In this protocol the minimum direct gap of 14 crystals that contain fluorine is calculated one crystal after the other with HSE06@PBE in GPAW until one of them reaches 3.8 eV within 0.2 eV. The crystal structures were taken from an earlier relaxation with PBE. The table below gives the known mean atomic mass of all candidates.

| candidate | structure | mean atomic mass (u) |
|---|---|---|
| Pb2ClOF | Cmme | 96.97 |
| BaSrF4 | Pmn2_1 | 50.16 |
| Cs2HF | R-3m | 71.46 |
| SrClF | P4/nmm | 47.36 |
| BaHfO2F2 | R3m | 64.30 |
| Sr3HfF10 | Pmmm | 45.10 |
| Rb2BrF | P4/mbm | 67.46 |
| CsRbGeF6 | P3m1 | 45.00 |
| KF | rock salt | 29.05 |
| Cs2RbInF6 | Fm-3m | 58.01 |
| NaLiAs2F12 | R-3m | 25.48 |
| YTaN2F2 | P-4m2 | 55.98 |
| RbKGeF6 | P3m1 | 34.58 |
| CaMgF4 | P4/mmm | 23.40 |

For crystals that contain fluorine, earlier results indicate that a higher mean atomic mass mostly comes with a smaller minimum direct gap, so the next candidate is picked accordingly.

1. The search starts with CaMgF4, whose minimum direct gap is calculated to be 8.4 eV.
2. Since the result lies above the target, we turn to a crystal with a higher mean atomic mass, namely Cs2HF at 71.46 u. It gives 4.5 eV.
3. Because the last result is too high, we move to Pb2ClOF, whose mean atomic mass of 96.97 u is higher. The calculation yields 3.7 eV.

This crystal thus meets the target within the tolerance, which concludes the search after three runs.